The target is a volume per atom of 9.74 Å³, with a tolerance of 0.40 Å³. There are 12 crystals of space group I4_1/a to choose from. Each volume per atom comes from a PBE calculation in VASP.

Below is the mean atomic mass of each candidate, known before the search.

| candidate | mean atomic mass (u) |
|---|---|
| SrAu2O4 | 78 |
| BaMoO4 | 50 |
| ZrHfS4 | 66 |
| ZrGeO4 | 38 |
| KIO4 | 38 |
| Li4HN | 7 |
| SrMoO4 | 41 |
| NiCu2O4 | 36 |
| MgZnF4 | 28 |
| LaNbSe4 | 91 |
| CaMoO4 | 33 |
| Ni4SiGe8 | 65 |

For crystals of space group I4_1/a, earlier data link mean atomic mass and volume per atom. A higher mean atomic mass mostly comes with a larger volume per atom. The search follows this link. The first crystal tried is SrAu2O4, with a volume per atom of 14.56 Å³. The value is too high. The next crystal, BaMoO4, has a lower mean atomic mass of 50 u. The result is 17.46 Å³. BaMoO4 did not follow the tendency. Its result is further from the target. The mean atomic mass is not the whole story, and the search goes on. Being too high, the result pointed to a crystal with a lower mean atomic mass. That was Li4HN, at 7 u, with a result of 9.64 Å³. This crystal reaches 9.74 Å³ within the tolerance. The search stops here.